**Share of P replaced by As and the volume per atom of In4SbP3 (I-42m)**

We search for the share of P replaced by As that brings the volume per atom of In4SbP3 (I-42m) to 31.195 Å³ within 0.100 Å³, using MACE-MPA-0 in MACE 0.3.16. We can run calculations only at 0, 33.3, 66.7 and 100 %.

The first run, at 33.3 %, gives 29.513 Å³.

The value falls short of the target. A single run gives no direction, so we try 100 % next and get 31.261 Å³.

That meets the target of 31.195 Å³ within the tolerance, and the search stops.